Our goal here: a volume per atom of 22.40 Å³ for GaInP2 (P-4m2), within 0.04 Å³, by choosing the right biaxial strain in the (001) plane. All runs are done with PBEsol in VASP. Calculations are limited to this set: -2, -1, 0, +1 and +2 %.

Starting at 0 %, we obtain 22.63 Å³.

We know that stretching a crystal usually gives it more volume. With the current value too high, that points towards -1 %, and the run there gives 22.40 Å³.

The result lies within the tolerance, which completes the search.